### A search of films that contain gallium by band gap

I used PBE in SIESTA to find which of 11 films that contain gallium reaches a band gap of 1.501 eV. The tolerance was 0.080 eV, and each run covered one candidate. Each candidate's mean nearest-neighbour distance is known from earlier calculations, as follows:

| candidate | crystal structure | film | mean nearest-neighbour distance (Å) |
|---|---|---|---|
| Ta6Ga2InC3(10-10) | – | 8 Å, In at the surface | 2.326 |
| Ga2PN(11-20) | R3m | 7.1 Å | 2.049 |
| Li2AlGaO4(010) | C2/m | 5.8 Å | 1.897 |
| AlGa2Sb2As(010) | Imm2 | 8.6 Å | 2.597 |
| GaCuSe2(110) | I-42d | 10.1 Å | 2.430 |
| Ga3Sb2As(110) | – | 13 Å, As at the surface | 2.619 |
| GaN(10-10) | wurtzite | 11.0 Å | 1.920 |
| AlGaSbP(11-20) | R3m | 6.2 Å | 2.464 |
| Ga2AsN(11-20) | P3m1 | 3.6 Å | 2.019 |
| BaGaCu2(11-20) | R-3m | 8.7 Å | 2.686 |
| GaInS3(010) | Cm | 7.6 Å | 2.350 |

Earlier results for films that contain gallium show that those with a larger mean nearest-neighbour distance mostly have a smaller band gap. I used that to choose among the candidates. I started with Ta6Ga2InC3(10-10), which gives 0.000 eV. Too low, so I picked GaN(10-10), whose mean nearest-neighbour distance is smaller at 1.920 Å. Its result is 1.484 eV. GaN(10-10) reaches 1.484 eV, close enough to 1.501 eV. It took two runs in total.